In this example we search 9 crystals of three elements for one with an isotopically pure lattice thermal conductivity at 300 K of 34.5 W/(m K), within 2.0 W/(m K). Each candidate's isotopically pure lattice thermal conductivity at 300 K is calculated in turn with PBEsol in GPAW 26.7.0. Here is the Debye temperature of each candidate, as found in earlier calculations.

| candidate | structure | elastic Debye temperature (K) |
|---|---|---|
| Si7GeC8 | F-43m | 1057 |
| KNa2As | Heusler | 259 |
| Li4SeS | R-3m | 457 |
| Li6BiSb | Pmmn | 302 |
| ZrGeC2 | P3m1 | 434 |
| In2BP3 | I-4m2 | 364 |
| Si4GeSn | I-4m2 | 428 |
| CaCd2As2 | P-3m1 | 269 |
| Al2GaAs3 | I-4m2 | 360 |

A helpful pattern from earlier results on crystals of three elements is that a higher Debye temperature usually comes with a higher isotopically pure lattice thermal conductivity at 300 K. We follow it when choosing.

The search starts with Li6BiSb, for which we obtain 1.7 W/(m K).

That falls short of the target, so we choose a candidate with a higher Debye temperature, namely Si4GeSn at 428 K. The calculation gives 35.5 W/(m K).

The result is near enough to 34.5 W/(m K), and this crystal is the one we wanted.